The question is at which pressure the volume per atom of TaVO5 (I4mm) reaches 16.33 Å³, within 0.09 Å³. It is answered by calculations with PBEsol in Quantum ESPRESSO. At settings other than 0, 4, 8 and 16 GPa, no runs could be done.

The search begins at 8 GPa, where the result is 15.96 Å³. The current result is too low, and pressure lowers the volume per atom. This fixes the side on which the next setting is chosen. At 0 GPa the calculation gives 16.81 Å³. A linear estimate from the last two results places the target near 4.5 GPa. The run is made at 4 GPa, the closest available setting, and yields 16.37 Å³. With this value the tolerance is met, and the search is complete.

Each of the runs discussed above appears in the table below, in order of execution.

```
pressure (GPa)  volume per atom (Å³)
8                              15.96
0                              16.81
4                              16.37
```